We want the density of Na2TaBiO6 (P4/mmm) to be 6.390 g/cm³, within 0.010 g/cm³. The question is which strain along [100] under uniaxial stress gives this. Calculations with PBE in VASP answer it. Only the following settings can be computed: -2, -1, 0, +1 and +2 %.

At +1 %, the first calculation gives 6.437 g/cm³.

We have a value that is too high. It is known that stretching a crystal usually lowers its density. This points to +2 % as the next setting. That run gives 6.388 g/cm³.

The target of 6.390 g/cm³ is reached within the tolerance. The search ends after two runs.